Picking a crystal from crystals of space group R3 by its longitudinal speed of sound

Which of 14 crystals of space group R3 has a longitudinal speed of sound of 4.87 km/s, within 0.20 km/s? We calculate the longitudinal speed of sound one candidate at a time with PBEsol in VASP 6.6.1. From earlier calculations, the volume per atom of each candidate is already known:

<table>
<tr><th>candidate</th><th>volume per atom (Å³)</th></tr>
<tr><td>Au6AsPS6</td><td>20.510</td></tr>
<tr><td>Sc2AlGaSe6</td><td>22.333</td></tr>
<tr><td>Co4Si3Ge</td><td>10.891</td></tr>
<tr><td>MgCdSn2O6</td><td>12.135</td></tr>
<tr><td>Co3PdSi4</td><td>11.365</td></tr>
<tr><td>TiCd2SnO6</td><td>12.437</td></tr>
<tr><td>Hf2ZnCdO6</td><td>12.142</td></tr>
<tr><td>Ag3SBr</td><td>21.133</td></tr>
<tr><td>ScAlGa2Se6</td><td>21.708</td></tr>
<tr><td>LuYAl2O6</td><td>11.126</td></tr>
<tr><td>Si3Ge3N8</td><td>10.427</td></tr>
<tr><td>Ca3Ga3Ge2SnH3</td><td>17.855</td></tr>
<tr><td>LuAl2InO6</td><td>10.121</td></tr>
<tr><td>ZnCdSi2O6</td><td>9.810</td></tr>
</table>

We choose candidates with one rule in mind: in earlier results for crystals of space group R3, those with a larger volume per atom mostly had a lower longitudinal speed of sound. We start with ScAlGa2Se6. Its longitudinal speed of sound comes out as 4.38 km/s. Because the result is too low, Au6AsPS6 is calculated next. Its volume per atom of 20.510 Å³ is smaller, and it yields 2.40 km/s. This step, to Au6AsPS6, went against the expected trend and away from the target. So the volume per atom is only part of the picture, and the search continues. Because the result is too low, Hf2ZnCdO6 is calculated next. Its volume per atom of 12.142 Å³ is smaller, and it yields 5.04 km/s. The result is close enough to 4.87 km/s, so we have found the crystal we were after.